### Which of the films that contain oxygen has the wanted electron affinity

Among 8 films that contain oxygen, I searched for an electron affinity of 4.4 eV within 0.1 eV, running RPBE in SIESTA 5.4.2 for one candidate at a time.

Known band gaps from earlier calculations, per candidate:

```json
[
  {"candidate": "Hf2Sn3O10(001)", "crystal structure": "–", "film": "8 Å, Hf at the surface", "band gap (eV)": 1.21},
  {"candidate": "ZrSiO4(110)", "crystal structure": "I4_1/amd", "film": "7.0 Å", "band gap (eV)": 3.95},
  {"candidate": "Zr3Hf3Se4O8(001)", "crystal structure": "–", "film": "8 Å, Se at the surface", "band gap (eV)": 1.56},
  {"candidate": "SiGeO4(110)", "crystal structure": "I4_1md", "film": "4.3 Å", "band gap (eV)": 2.76},
  {"candidate": "SnO2(001)", "crystal structure": "–", "film": "8 Å, Sn at the surface", "band gap (eV)": 0.37},
  {"candidate": "SiO2(100)", "crystal structure": "rutile", "film": "4.2 Å", "band gap (eV)": 4.46},
  {"candidate": "Ta2O5(010)", "crystal structure": "Cmmm", "film": "19.7 Å", "band gap (eV)": 0.93},
  {"candidate": "Si2Sn3O10(001)", "crystal structure": "–", "film": "8 Å, Si at the surface", "band gap (eV)": 0.32}
]
```

Earlier results for films that contain oxygen show that those with a larger band gap mostly have a smaller electron affinity. That guides the choice here. First candidate: SiGeO4(110), with an electron affinity of 5.7 eV. Too high. Moving to a larger band gap, I ran SiO2(100) (band gap 4.46 eV) and got 4.3 eV. This crystal meets the target within the tolerance. Total: two runs.